### Which of the crystals that contain magnesium has the wanted Young's modulus

We look among 12 crystals that contain magnesium for one whose Young's modulus is 36 GPa, to within 4 GPa. Each candidate is calculated separately with PET-OMat-S in UPET.

Here is the mean nearest-neighbour distance of each candidate, known from earlier calculations:

```
candidate            mean nearest-neighbour distance (Å)
LuMgGa3In3 (P-4m2)                                 3.084
Mg3Zn3Cd2S8 (Cmm2)                                 2.426
GdMgIr4 (F-43m)                                    2.797
Mg6SbPN2 (P4/mmm)                                  2.301
SrMgTeSe (R3m)                                     2.977
MgNi4Ge (P-6m2)                                    2.403
Mg2CdCuO4 (Pm)                                     2.005
Ca2LiMg2B3N6 (Fmmm)                                1.709
Mg3PbS4 (Pm-3m)                                    2.747
MgInAg2 (Heusler)                                  2.924
Mg3Sn (P6_3/mmc)                                   3.173
Mg4Ni3Ag (Cmmm)                                    2.680
```

Earlier results on crystals that contain magnesium link the two properties. Where the mean nearest-neighbour distance is larger, the Young's modulus is mostly lower, and this guides which candidate to try.

Starting with SrMgTeSe, we get a Young's modulus of 52 GPa. Since that is too high, we pick a crystal with a larger mean nearest-neighbour distance, namely Mg3Sn at 3.173 Å. It gives 38 GPa. This crystal meets the condition, and the search ends here.